### FeCoNiPd (P2/m): density against biaxial strain in the (001) plane

FeCoNiPd (P2/m): vary biaxial strain in the (001) plane until the density is 9.52 g/cm³ (tolerance 0.01 g/cm³). Calculated with CHGNet 0.3.0 using the chgnet package. Runs are available only at -0.5, 0, +0.5 and +1 %.

Run 1, at 0 %: 9.48 g/cm³.

−0.5 % was chosen next because stretching a crystal usually lowers its density and the value so far is too low. It gives 9.52 g/cm³.

This is within the tolerance around the target of 9.52 g/cm³, so the search ends here after two runs.